# The formation energy of crystals that contain titanium compared with a target value

Which of 9 crystals that contain titanium has a formation energy of -0.93 eV/atom, within 0.10 eV/atom? The formation energy is calculated for one candidate at a time, with PBE in VASP.

For each candidate, the volume per atom had already been calculated. These values are collected in the table below.

| candidate | structure | volume per atom (Å³) |
|---|---|---|
| NaLaTi2O6 | Cmmm | 11.9 |
| Ti5Co4Sb4 | R3m | 16.8 |
| Ti3Pt | Pm-3n | 16.0 |
| Ba2TiTaO6 | Fm-3m | 13.6 |
| TiAl2GaSb4 | P-4m2 | 30.7 |
| TiAlIn4As5P | Cm | 27.3 |
| Ti4Al11Ni | P4mm | 15.5 |
| MgTiCl3 | Cmcm | 21.9 |
| ZrHfTiGeO8 | Pmmm | 11.6 |

Among crystals that contain titanium, a larger volume per atom has mostly been found together with a higher formation energy in earlier results, and the selection was guided accordingly. For the first candidate, TiAlIn4As5P, a value of -0.25 eV/atom is found. With the result too high, MgTiCl3 is taken next, as its volume per atom of 21.9 Å³ is smaller. It gives -1.00 eV/atom. The target -0.93 eV/atom is thereby met, so this crystal was taken as the one looked for.